Our question concerns ScInN2 (R-3m): what biaxial strain in the (10-10) plane brings its longitudinal speed of sound to 7.03 km/s, give or take 0.04 km/s? To find out, we run PBEsol calculations in Quantum ESPRESSO. For this task, the runs have been set up at -2.4, -1.2, 0, +1.2 and +2.4 % and at no other settings.

Our first run is at 0 %, and it comes out at 7.22 km/s. That is above the target, but one point is not enough to know in which direction to move. A second run at +1.2 % gives 7.01 km/s. This meets the target of 7.03 km/s within the tolerance, and the search is complete. Interpolated between the runs, the setting for exactly 7.03 km/s comes out at around +1.09 %.